### Tuning the band gap of TiWO5 (I4mm) by pressure

The aim is to find the pressure at which TiWO5 (I4mm) has a band gap of 0.65 eV to within 0.01 eV. Each run is an LDA calculation in VASP. Runs are restricted to 0, 1.5, 3 and 6 GPa, with no intermediate settings possible.

At 0 GPa, the first calculation yields 0.62 eV. Since the first run, at the extreme setting, came out too low, the search can only move in one direction. 3 GPa comes next and gives 0.67 eV.

The last two runs, joined by a straight line, point to about 1.8 GPa. At 1.5 GPa, the nearest setting available, the result is 0.65 eV. That matches the target of 0.65 eV within the tolerance, and the search stops here.